I searched 12 crystals of three elements for an effective hole mass of 0.355 mₑ within 0.040 mₑ. The effective hole mass of each candidate was computed individually with rMS-RPBEl in VASP.

The table below lists the band gap of each candidate, taken from earlier calculations.

```
candidate	band gap (eV)
Ga2BP3 (Imm2)	1.1
HfGeO4 (Cmmm)	1.9
AgBS2 (I-42d)	2.3
In2BP3 (Imm2)	0.6
MgZnS2 (P3m1)	2.8
GaBN2 (P3m1)	3.4
MgHgS2 (P3m1)	1.0
MgCdS2 (P3m1)	2.4
Ca2SiO4 (I4/mmm)	4.8
Be5CdTe6 (P31m)	2.2
AlBN2 (P3m1)	4.6
Sr2SiO4 (I4/mmm)	4.6
```

The choice was guided by earlier results for crystals of three elements, in which a larger band gap mostly came with a larger effective hole mass.

I began with MgZnS2, which gave 0.558 mₑ. This is too high, so I turned to a crystal with a smaller band gap: Be5CdTe6, whose band gap is 2.2 eV. It gave 0.347 mₑ. With this result inside the tolerance, this crystal is the one sought, found after two runs.